Here the search runs over 15 iron-doped crystals: the aim is a change in volume per atom of 1.4 %, within 0.1 %, and each candidate is calculated on its own with PET-OMat-S in UPET 0.3.1. Earlier calculations already give the distance to the site's neighbours of each candidate, as the table below shows.

| candidate | crystal structure | defect | mean distance to neighbours (Å) |
|---|---|---|---|
| NiF2 | rutile | Fe-doped, cell of 24 atoms | 2.08 |
| TiCo | CsCl type | Fe-doped, cell of 32 atoms | 2.57 |
| Ga3InAs4 | R3m | Fe-doped, cell of 32 atoms | 2.43 |
| AlNiCuRu | F-43m | Fe-doped, cell of 32 atoms | 2.54 |
| AlGa2As3 | Imm2 | Fe-doped, cell of 30 atoms | 2.42 |
| SnO2 | P4_2/mnm | Fe-doped, cell of 24 atoms | 2.04 |
| CoF2 | P4_2/mnm | Fe-doped, cell of 24 atoms | 2.10 |
| Li2CuO2 | Immm | Fe-doped, cell of 25 atoms | 2.03 |
| TiCrO4 | Cmmm | Fe-doped, cell of 24 atoms | 2.00 |
| AlGa2SbAs2 | P3m1 | Fe-doped, cell of 24 atoms | 2.51 |
| NbCrMo2N4 | P-6m2 | Fe-doped, cell of 32 atoms | 2.15 |
| Si2GeN4 | Pm | Fe-doped, cell of 28 atoms | 1.83 |
| Ir | fcc | Fe-doped, cell of 27 atoms | 2.71 |
| Li5Al4 | P-3m1 | Fe-doped, cell of 36 atoms | 2.83 |
| AlCo | WC type | Fe-doped, cell of 36 atoms | 2.60 |

Earlier results for iron-doped crystals show that those with a larger distance to the site's neighbours mostly have a smaller change in volume per atom, which helps to guide the choice.

1. For Fe-doped SnO2, the first crystal calculated, the change in volume per atom is -1.5 %.
2. The result falls short, pointing to a crystal with a smaller distance to the site's neighbours. We take Fe-doped Si2GeN4, at 1.83 Å, and obtain 1.4 %.

With that result, the search has found its crystal, after two runs.